Sought is the pressure that brings the mean nearest-neighbour distance of HfTiN2 (P4/mmm) to 2.163 Å, to within 0.001 Å, as calculated with PET-OMAD-S in UPET. At settings other than 0, 2.5, 5, 7.5 and 10 GPa, no runs are possible.

At 0 GPa, the first run gives 2.182 Å.

Here the value is too high. It is known that pressure usually brings the atoms closer together, so 2.5 GPa is chosen next. The run gives 2.176 Å.

A straight line through the last two runs reaches the target at about 7.9 GPa. The nearest available setting is 7.5 GPa, which gives 2.163 Å.

Here the result meets the target of 2.163 Å within the tolerance, and the search is finished.